## Tuning the minimum direct gap of Li4Br3Cl (Pm-3m) through the shear strain between [001] and [110]

My goal was a minimum direct gap of 5.216 eV for Li4Br3Cl (Pm-3m), within 0.008 eV, by adjusting the shear strain between [001] and [110]. I did the calculations in VASP 6.6.1 at the PBEsol level. The settings available to me are 0, +1.12, +2.25 and +3.38 %, and nothing in between.

Starting at +3.38 %, I got a value of 5.160 eV.

The value from my first run was too low, and that run had used the last setting available in that direction. That left one side only, so I tried +1.12 % and got 5.239 eV.

A linear estimate from the two latest runs gives about +1.8 %. The nearest available setting is +2.25 %, and there the result was 5.200 eV.

I ended without a setting that works. +1.12 % and +2.25 % are adjacent settings whose results bracket 5.216 eV, yet both miss the tolerance. +2.25 % comes closest at 5.200 eV, and interpolating linearly puts the target near +1.8 %.